Setting the volume per atom of Zn3Pt3Sn2 (Pmm2) through the strain along [100] under uniaxial stress

This section describes how I searched for the strain along [100] under uniaxial stress at which the volume per atom of Zn3Pt3Sn2 (Pmm2) equals 17.138 Å³ within 0.004 Å³, with calculations at the MACE-MPA-0 level in MACE 0.3.16. Only -2, -1, 0, +1 and +2 % can be used as settings.

Starting at 0 %, I obtain 17.170 Å³. I found the value to be too high. As stretching a crystal usually gives it more volume, the next setting to try was -1 %, and it gave 17.149 Å³. Since the last step did not go far enough, I moved on to -2 % and obtained 17.140 Å³. The value is within the tolerance, so the search was complete after three runs.

All runs discussed above are listed in the table that follows, from first to last.

| strain (%) | volume per atom (Å³) |
|---|---|
| 0 | 17.170 |
| -1 | 17.149 |
| -2 | 17.140 |